### Setting the shortest interatomic distance of NiSi (Pnma) by adjusting the pressure

At which pressure does the shortest interatomic distance of NiSi (Pnma) come to 2.260 Å, within 0.001 Å? This is determined here with PBE calculations carried out in the unnamed code. For this question, the available settings are 0, 1.8, 4.2 and 9 GPa. Runs at any setting in between cannot be made.

The initial run is made at 0 GPa and gives 2.287 Å.

Pressure usually brings the atoms closer together, as is known from physics. With the current value too high, this fixes the side on which the next setting lies, and 4.2 GPa was therefore run. Its result was 2.274 Å.

A linear estimate from the last two points puts the target at roughly 8.7 GPa. The next run is therefore made at 9 GPa, the nearest available setting, and gives 2.261 Å.

This is close enough to the target to end the search, which took three runs in total.